Screening crystals of space group Immm for a chosen volume per atom

Which of 16 crystals of space group Immm has a volume per atom of 8.0 Å³, within 0.8 Å³? I calculated the volume per atom with MACE-MPA-0 in MACE 0.3.16, one candidate at a time. The table below gives the known mean atomic mass of every candidate.

```
candidate    mean atomic mass (u)
BaMg2O3                     38.99
Sc3CoC4                     30.23
Au2Pt                      196.34
AlCo2Ir                     84.27
Mg2ZnS3                     35.03
Ni4Rh                       67.54
ReB4                        45.89
Si3GeO8                     23.74
BiSbSe3                    113.53
BiSbTe3                    142.71
Sr3Ni2O5                    46.02
Ti2MoSnO8                   36.53
Hf2MoN3                     82.49
Mg4CoO5                     23.61
SiGe3Sn4O16                 40.70
Ca2ZnO3                     32.26
```

For crystals of space group Immm, earlier results indicate that a higher mean atomic mass mostly goes with a larger volume per atom, and I chose the candidates with this in mind. My first calculation was for Hf2MoN3. The result is 11.4 Å³. Since the result is too high, the next candidate has a lower mean atomic mass. I chose Ni4Rh (67.54 u), which gives 11.7 Å³. Against the rule of thumb, Ni4Rh took the result further from the target. The mean atomic mass alone does not decide the outcome, and the search goes on. Since the result is too high, the next candidate has a lower mean atomic mass. I chose SiGe3Sn4O16 (40.70 u), which gives 10.9 Å³. The result lies above the target, so the next candidate was Si3GeO8, with a lower mean atomic mass of 23.74 u. Its result is 8.5 Å³. I therefore take this crystal as the answer to the search, after four runs in total.